Target mean nearest-neighbour distance of MgHgPb2As4 (I-4): determination of the required biaxial strain in the (001) plane

For MgHgPb2As4 (I-4), the biaxial strain in the (001) plane giving a mean nearest-neighbour distance of 2.6610 Å within 0.0006 Å is located with PBEsol calculations in SIESTA. The settings available for runs are limited to -0.5, 0, +0.5 and +1 %.

A first run is made at 0 %, giving 2.6644 Å.

It is known that stretching a crystal usually moves its atoms apart. With the current value too high, -0.5 % was therefore chosen next, and 2.6606 Å was obtained. The target of 2.6610 Å is thus met within the tolerance, and the search is concluded after two runs.